Selection among crystals of space group Pm-3m that contain fluorine by band gap

Which of 16 crystals of space group Pm-3m that contain fluorine has a band gap of 5.04 eV, within 0.10 eV? Candidates were calculated one after another with HSE06@PBE in GPAW 26.7.0. Structural relaxation had been carried out beforehand with PBEsol. The table below lists the known mean atomic mass of each candidate.

```json
[
  {"candidate": "KNa3F4", "mean atomic mass (u)": 23.01},
  {"candidate": "Na4I3F", "mean atomic mass (u)": 61.46},
  {"candidate": "NaLi3F4", "mean atomic mass (u)": 14.98},
  {"candidate": "K4ClF3", "mean atomic mass (u)": 31.10},
  {"candidate": "Sr3CdF8", "mean atomic mass (u)": 43.94},
  {"candidate": "Cs4Cl3F", "mean atomic mass (u)": 82.12},
  {"candidate": "Na4Cl3F", "mean atomic mass (u)": 27.16},
  {"candidate": "Na4ClF3", "mean atomic mass (u)": 23.05},
  {"candidate": "K3LiF4", "mean atomic mass (u)": 25.03},
  {"candidate": "KLi3F4", "mean atomic mass (u)": 16.99},
  {"candidate": "Na4IF3", "mean atomic mass (u)": 34.48},
  {"candidate": "CdPb3F8", "mean atomic mass (u)": 73.83},
  {"candidate": "Ca3NF3", "mean atomic mass (u)": 27.32},
  {"candidate": "Rb4I3F", "mean atomic mass (u)": 92.70},
  {"candidate": "K3NaF4", "mean atomic mass (u)": 27.03},
  {"candidate": "SrCd3F8", "mean atomic mass (u)": 48.07}
]
```

In earlier results for crystals of space group Pm-3m that contain fluorine, those with a higher mean atomic mass were mostly found to have a smaller band gap, and the candidates were selected accordingly. The first candidate, Cs4Cl3F, gives a band gap of 6.32 eV. With the value above the target, we turned to Rb4I3F, whose mean atomic mass is higher at 92.70 u, giving 5.06 eV. With this result within the tolerance, the crystal meets the target of 5.04 eV, and no further candidates were examined.